Which crystal should we pick? The candidates are 14 films that contain oxygen. The goal is an electron affinity of 2.8 eV, within 0.2 eV. We compute the electron affinity of each candidate separately, with LDA in CP2K 2026.2. Before these calculations, each structure was relaxed with r2SCAN.

From earlier calculations, we have the following values of band gap.

| candidate | crystal structure | film | band gap (eV) |
|---|---|---|---|
| Al2O3(11-20) | R3m | 6.0 Å | 4.011 |
| GaAgO2(11-20) | R-3m | 6.0 Å | 0.783 |
| Ga2O3(001) | C2/m | 22.6 Å | 1.050 |
| MnSeO3(100) | Pnma | 6.0 Å | 1.050 |
| ZrO2(110) | I4_1/amd | 5.7 Å | 3.783 |
| CaTiO3(001) | Pnma | 10.7 Å | 2.583 |
| In2O3(010) | Pbcn | 8.3 Å | 0.332 |
| ZnSnO3(0001) | R-3 | 4.7 Å | 2.465 |
| ScOF(010) | P2_1/c | 5.1 Å | 2.814 |
| NaIO4(001) | I4_1/a | 11.4 Å | 2.395 |
| MgCd3O4(010) | Amm2 | 8.6 Å | 0.723 |
| LaVO4(110) | I4_1/amd | 7.9 Å | 2.774 |
| TiGeO4(100) | P-42_1m | 6.8 Å | 2.168 |
| LaCO(010) | C2/m | 4.0 Å | 3.522 |

For films that contain oxygen, past results show a trend. When the band gap is larger, the electron affinity is mostly smaller. We let this guide the search.

First up: GaAgO2(11-20). We get an electron affinity of 5.0 eV. Above the target, so the next candidate should have a larger band gap. ZnSnO3(0001), at 2.465 eV, gives 4.7 eV. Since the value exceeds the target, the next candidate should have a larger band gap. This is Al2O3(11-20), at 4.011 eV, which yields 2.9 eV. This crystal meets the target, 2.8 eV, and we stop after three runs.